Which of 9 sheets that contain bromine has an interlayer binding energy of 0.214 J/m², within 0.010 J/m²? To find out, we calculate the interlayer binding energy with PBE+D3(BJ) in VASP, one candidate at a time.

Before starting, it helps to look at the layer spacing of the candidates, which earlier calculations have already provided.

```
candidate                           form  layer spacing (Å)
VAsBr      turned 180°, As over a hollow              6.163
ZrAsBr           turned 180°, As over As              6.428
ZrTiBr2       parallel, Br over a hollow              9.348
GaCBr               parallel, Br over Br             10.624
Cd2AsBr             parallel, Cd over Cd              6.867
NbBrN            turned 180°, Br over Br              5.526
Hf2IBrN2           turned 180°, I over N             10.073
PtBrCl           turned 180°, Br over Br              5.290
NiBrCl           turned 180°, Cl over Br              6.390
```

Earlier results for sheets that contain bromine show that those with a larger layer spacing mostly have a lower interlayer binding energy. We used this to guide our choice of candidates. The first candidate is ZrTiBr2, and its interlayer binding energy comes out as 0.358 J/m². This is too high, so we next take a crystal with a larger layer spacing: GaCBr, whose layer spacing is 10.624 Å. It gives 0.220 J/m². That matches the target of 0.214 J/m², and so this crystal is the one sought. The search took two runs in total.